Pressure as a control on the lattice parameter c of In3Au3Sb2N2 (P4mm)

For In3Au3Sb2N2 (P4mm), the goal is a lattice parameter c of 10.674 Å within 0.010 Å, and the pressure that gives it is sought through PBEsol calculations in VASP. Only the settings 0, 0.5, 1 and 2 GPa were available for the runs.

The search begins at 0 GPa, with a result of 10.867 Å. So far the result is too high, and because pressure usually shortens the lattice parameters, the search moves to 0.5 GPa. There the calculation gives 10.814 Å. The last two runs, joined by a straight line, point to about 1.82 GPa. The run is made at 2 GPa, the nearest available setting, with a result of 10.673 Å. That result lies close enough to 10.674 Å, so no further run is needed.